## Selecting a crystal by maximum zone-centre phonon frequency without LO shift from a set of crystals of space group P-4m2

The task is to pick from 11 crystals of space group P-4m2 the one whose maximum zone-centre phonon frequency without LO shift comes within 10 cm⁻¹ of 283 cm⁻¹. Calculations with r2SCAN in the unnamed code are run for one candidate at a time.

Earlier calculations give the bulk modulus of each candidate, as listed in the table below.

| candidate | bulk modulus (GPa) |
|---|---|
| Si3Ge | 90.83 |
| Zn2SeS | 71.49 |
| Gd2O3 | 112.56 |
| InAuSb2 | 52.58 |
| GaInAs2 | 63.95 |
| Al2SbAs | 64.24 |
| Al3CuP2Se2 | 81.02 |
| SiGe3 | 78.11 |
| In2SbP | 53.50 |
| GePb2C | 58.17 |
| InBP2 | 100.66 |

For crystals of space group P-4m2, earlier results indicate that bulk modulus and maximum zone-centre phonon frequency without LO shift mostly rise together: those with a higher bulk modulus tend to have a higher maximum zone-centre phonon frequency without LO shift. We let this steer the search.

1. The search opens with Al3CuP2Se2, whose maximum zone-centre phonon frequency without LO shift is 454 cm⁻¹.
2. Since the result is too high, we choose In2SbP, whose bulk modulus of 53.50 GPa is lower. The calculation gives 280 cm⁻¹.

This is the crystal we were looking for, and it took two runs to find it.